For SrHfCu8Ge2 (Cmmm), the biaxial strain in the (010) plane is varied until the calculated volume per atom equals 14.33 Å³ within 0.02 Å³. All runs use PBEsol in VASP. Calculations are available only at the settings -2.4, -1.6, -0.8 and 0 %.

At 0 %, the first calculation yields 14.60 Å³.

The value so far is too high. Since stretching a crystal usually gives it more volume, the next run used −1.6 %, which gave 14.33 Å³. This meets the target of 14.33 Å³ within the tolerance, and the search concludes after two runs.